**Picking one of the crystals of space group P-62m that contain tellurium by its density**

The task is to find, among 11 crystals of space group P-62m that contain tellurium, a crystal with a density of 6.98 g/cm³ give or take 0.20 g/cm³. We work through the candidates one by one, using LDA in VASP 6.6.1.

For every candidate, the mean atomic mass is known in advance and listed below.

```
candidate    mean atomic mass (u)
Zr12MnCoTe4                  95.5
Zr6NiTe2                     95.7
Zr6FeTe2                     95.4
Zr6VTe2                      94.8
Zr6TiTe2                     94.5
LiY3Te2S3                    69.4
Zr6MnTe2                     95.3
CoSb6Te2                    116.1
CoAs6Te2                     84.9
K5TeCl3                      47.7
CoP6Te2                      55.6
```

Earlier results for crystals of space group P-62m that contain tellurium show that those with a higher mean atomic mass mostly have a higher density as well. We use this to guide the choice among the candidates.

We begin with CoSb6Te2, which gives 7.62 g/cm³.

That is too high, so next we take a crystal with a lower mean atomic mass: Zr6NiTe2, whose mean atomic mass is 95.7 u. It gives 7.87 g/cm³.

Zr6NiTe2 did not behave as the rule of thumb suggested: its result moved away from the target. So the mean atomic mass is not the whole story, and we keep searching. We are too high, which points to a crystal with a lower mean atomic mass. With 84.9 u, CoAs6Te2 fits, and it gives 6.95 g/cm³.

With that, this crystal meets the target of 6.98 g/cm³, and no further candidates need checking.